# Finding a crystal with a target electron affinity among films that contain carbon

Out of 15 films that contain carbon, which one has an electron affinity of 4.28 eV, to within 0.10 eV? I calculated the candidates one by one with LDA in CP2K. For the structures themselves, a relaxation with r2SCAN was done first, and these calculations start from it.

From earlier calculations, the band gap of each candidate is already known:

```
candidate       crystal structure             film  band gap (eV)
ScGa3C3(11-20)              P-6m2            8.6 Å            0.2
Si3C(11-20)                  P3m1            6.7 Å            0.2
KCSN(010)                    Pbcm            6.6 Å            4.2
GeC5(11-20)                  P3m1            8.3 Å            0.5
SiC(10-10)                 P6_3mc  5.3 Å, H-capped            3.2
MgCd2C3N6(010)               C2/m           10.3 Å            2.2
Si3Ge4C(11-20)                R3m            3.7 Å            0.7
Si4C(11-20)                   R3m            3.5 Å            0.7
CsCSN(100)                   Pnma           12.3 Å            3.9
Si5C(100)                   I-4m2  5.4 Å, H-capped            0.4
LaCO(010)                    C2/m            4.0 Å            3.5
GeSiC2(100)                 P-4m2  7.9 Å, H-capped            2.2
GeSn5C4(11-20)                R3m            3.7 Å            0.8
TiSi3C4(11-20)               P3m1            6.3 Å            1.0
ZrSiC2(10-10)              P6_3mc           14.2 Å            0.2
```

In films that contain carbon, the band gap and electron affinity have tended to move in opposite directions in earlier results: a larger band gap mostly means a smaller electron affinity. That guides the search.

1. I started with Si3C(11-20), whose electron affinity comes out as 4.61 eV.
2. The value is above the target. A crystal with a larger band gap is needed, so I took Si3Ge4C(11-20) (band gap of 0.7 eV), and it gives 4.28 eV.

So this is the one, and the search ends after two runs.